Selection of a crystal by effective electron mass from crystals that contain antimony

Which of 10 crystals that contain antimony has an effective electron mass of 0.17 mₑ, within 0.03 mₑ? We calculated the effective electron mass with LDA in Elk 10.4.9, one candidate at a time. Prior to these calculations, the geometries were relaxed with PBEsol. Values of the minimum direct gap from earlier calculations are collected for all candidates in the following table.

\begin{tabular}{lr}
\hline
candidate & minimum direct gap (eV) \\
\hline
Ca4SbPO (I4mm) & 1.18 \\
LiSbS2 (R-3m) & 0.88 \\
Al3Sb2As (I-4m2) & 0.84 \\
ScPdSb (half-Heusler) & 1.20 \\
KLi2Sb (Heusler) & 1.69 \\
AlBSbP (P3m1) & 1.15 \\
LiSbTe2 (R-3m) & 0.70 \\
LiSbSe2 (R-3m) & 0.52 \\
ScPtSb (half-Heusler) & 0.79 \\
Ca3SbN (Pm-3m) & 0.32 \\
\hline
\end{tabular}

Among crystals that contain antimony, a larger minimum direct gap has mostly been found together with a larger effective electron mass in earlier results, and the selection of candidates was guided accordingly.

We began with LiSbS2, for which the effective electron mass is 0.26 mₑ. The value lies above the target. The next candidate, ScPtSb, has a smaller minimum direct gap of 0.79 eV and gives 1.17 mₑ. The result for ScPtSb runs counter to the rule of thumb, and the minimum direct gap therefore cannot be the only consideration. To lower the result, we selected a crystal with a smaller minimum direct gap: LiSbSe2, at 0.52 eV. Its calculation yields 0.16 mₑ. The result lies within the tolerance, and this crystal is therefore the one sought.